At what strain along [001] under uniaxial stress does Cs2ZrBr2F4 (P4/mmm) reach a density of 3.84 g/cm³, within 0.01 g/cm³? I addressed this with a series of PBE calculations in the unnamed code. Calculations can be carried out only at the following settings: -1, 0, +1 and +2 %.

My first run used -1 % and gave a value of 3.95 g/cm³. Given that stretching a crystal usually lowers its density, and that the value so far was too high, the appropriate next setting was 0 %. At this setting I found 3.91 g/cm³.

The last two runs, joined by a straight line, point to about +1.8 %. At +2 %, the closest available setting, I obtained 3.84 g/cm³. This lies within the tolerance around the target of 3.84 g/cm³, so I ended the search after three runs.